A target mean nearest-neighbour distance among crystals of space group Pm

Among 9 crystals of space group Pm, we look for one with a mean nearest-neighbour distance of 1.8023 Å, to within 0.0200 Å. Each candidate is calculated in turn with SevenNet-l3i5, using SevenNet. We already know the mean atomic mass of all candidates, as follows.

```json
[
  {"candidate": "ZrGeSn2O8", "mean atomic mass (u)": 44.11},
  {"candidate": "Si5GeSn2", "mean atomic mass (u)": 56.31},
  {"candidate": "Co3NiCu4", "mean atomic mass (u)": 61.21},
  {"candidate": "Pd3PtGe4", "mean atomic mass (u)": 100.61},
  {"candidate": "Ti4Nb2C3N3", "mean atomic mass (u)": 37.94},
  {"candidate": "Al3InAsN3", "mean atomic mass (u)": 39.09},
  {"candidate": "PdPt3Si2Ge2", "mean atomic mass (u)": 111.64},
  {"candidate": "Si2Ge3SnN8", "mean atomic mass (u)": 36.06},
  {"candidate": "Fe2TeS3", "mean atomic mass (u)": 55.91}
]
```

For crystals of space group Pm, earlier results suggest that where the mean atomic mass is higher, the mean nearest-neighbour distance is mostly larger as well. That points us toward the next candidate. Our first choice is Al3InAsN3. The result is 1.9834 Å. Since the value is too high, we pick a candidate with a lower mean atomic mass. That is Si2Ge3SnN8, at 36.06 u, which yields 1.8105 Å. So this is the crystal in question, and no further candidates need to be checked.